Finding a crystal with a chosen minimum direct gap among crystals of space group Cm that contain selenium

The goal is to find which of 10 crystals of space group Cm that contain selenium has a minimum direct gap of 0.31 eV, within 0.06 eV. The minimum direct gap is calculated with PBEsol in the unnamed plane-wave code, one candidate at a time. The table below lists the formation energy of each candidate. These values come from earlier calculations.

\begin{tabular}{lr}
\hline
candidate & formation energy (eV/atom) \\
\hline
Zn2SeS & -0.7430 \\
MgAu2SiSe3S & -0.3939 \\
Ge6Te2Se3S & -0.1914 \\
CdCu2SiTe3Se & -0.1809 \\
CaCu2SiSeS3 & -0.8454 \\
Zn2PbTe2Se & -0.3292 \\
MgCu2SiSe3S & -0.5736 \\
Sc2Ge2Te4Se & -0.7429 \\
CdCu2SiSeS3 & -0.5050 \\
Na3Y3Se5S & -1.7468 \\
\hline
\end{tabular}

Earlier results for crystals of space group Cm that contain selenium show a trend. Those with a higher formation energy mostly have a smaller minimum direct gap. We use this to guide the choice.

First, Zn2PbTe2Se is calculated. The result is 0.85 eV. The value lies above the target. A crystal with a higher formation energy is therefore next. This is CdCu2SiTe3Se, at -0.1809 eV/atom. The result is 0.29 eV. The target of 0.31 eV is met within the tolerance. The search over crystals took two runs.